The question was at which biaxial strain in the (001) plane the minimum direct gap of ZrHfO4 (P-4m2) would reach 4.08 eV, within 0.02 eV. Calculations with PBE in Elk 10.4.9 were used to answer it. The crystal structures had been relaxed beforehand with PBEsol. Only the settings 0, +0.5, +1 and +1.5 % were open to calculation.

The first run, at 0 %, gave 4.38 eV. The first run used the extreme setting at one end of the available range, and its value was already too high. Only settings on one side of it could therefore bring the value down, and the next run used +0.5 %, which gave 4.29 eV. A straight line through the two most recent runs met the target at roughly +1.67 %. Since +1.5 % was the nearest available setting, it was taken next. It gave 4.07 eV. With this value inside the tolerance, the search was complete after three runs.